The question is at which strain along [010] under uniaxial stress the volume per atom of CsBa (C2/m) comes to 76.766 Å³, within 0.030 Å³. The runs use PBEsol in VASP 6.6.1. The choice of setting is limited to -1, -0.5, 0, +0.5 and +1 %.

First run at -0.5 %. Result: 76.465 Å³. The value so far is too low. Since stretching a crystal usually gives it more volume, the next setting is 0 %. It gives 76.614 Å³. From the last two runs, a straight line puts the target at about +0.51 %. At +0.5 %, the closest setting, the run gives 76.766 Å³. This lies within the tolerance. The search is complete after three runs.